Locating a prescribed elastic constant C12 among crystals of the Cu3Au type

We seek, among 12 crystals of the Cu3Au type, one whose elastic constant C12 is 278.09 GPa within 9.00 GPa, calculating the elastic constant C12 of one candidate at a time with LDA in SIESTA. Earlier calculations give the following values of formation energy for the candidates.

| candidate | formation energy (eV/atom) |
|---|---|
| Ni3Pt | −0.0439 |
| NbZn3 | −0.1921 |
| PtW3 | −0.0415 |
| NiPd3 | 0.0487 |
| AgAu3 | −0.0459 |
| AgMo3 | 0.3679 |
| PdIr3 | 0.1806 |
| Au3Sn | −0.0259 |
| FeNi3 | −0.0684 |
| Mg3Sn | −0.1870 |
| Mg3P | −0.1819 |
| MgAu3 | −0.4190 |

The choice is guided by earlier results for crystals of the Cu3Au type, in which those with a higher formation energy mostly also have a higher elastic constant C12.

1. The first candidate is NbZn3. Its elastic constant C12: 115.88 GPa.
2. Too low, so a crystal with a higher formation energy is next: PdIr3, with formation energy 0.1806 eV/atom. It gives 283.99 GPa.

The result matches the target 278.09 GPa, so this is the crystal looked for. The search stops after two runs.